Search for a target lattice parameter c among crystals of the WC type

The aim is to find which of 15 crystals of the WC type has a lattice parameter c of 3.4235 Å, within 0.0700 Å. The lattice parameter c is calculated for one candidate at a time with SevenNet-l3i5 in SevenNet. Known values of the mean atomic mass for all candidates are given in the table.

| candidate | mean atomic mass (u) |
|---|---|
| NbP | 61.94 |
| LiPd | 56.68 |
| TaN | 97.48 |
| VN | 32.47 |
| NbC | 52.46 |
| RuMo | 98.51 |
| NiCu | 61.12 |
| InP | 72.90 |
| PtRu | 148.07 |
| WN | 98.92 |
| TiN | 30.94 |
| NbN | 53.46 |
| TiAl | 37.42 |
| BP | 20.89 |
| HfSe | 128.73 |

Earlier results for crystals of the WC type show that a higher mean atomic mass mostly goes with a larger lattice parameter c. This tendency guided the choice of candidates.

1. For the first candidate, NbC, the lattice parameter c comes out as 2.9099 Å.
2. To raise the result, a candidate with a higher mean atomic mass is selected: InP (72.90 u), giving 3.4480 Å.

As the result lies within the tolerance, the search ended with this crystal.